We look for the pressure that brings the band gap of SrF2 (fluorite) to 7.65 eV, allowing a deviation of 0.04 eV. Each run uses MS2 in VASP. Calculations can only be carried out at the following settings: 0, 3, 6 and 12 GPa.

We start at 0 GPa. The result is 7.25 eV. Next comes 3 GPa, which gives 7.46 eV. It is chosen because the first run, made at the extreme setting, gave a value that was too low, so only settings on the opposite side are left to try.

From a straight line through the two latest points, the target should be near 5.7 GPa. At 6 GPa, the nearest possible setting, we get 7.64 eV. That result is close enough to 7.65 eV, and the search stops after three runs.

Every calculation mentioned above appears in the table below, listed in the order it was run.

| pressure (GPa) | band gap (eV) |
|---|---|
| 0 | 7.25 |
| 3 | 7.46 |
| 6 | 7.64 |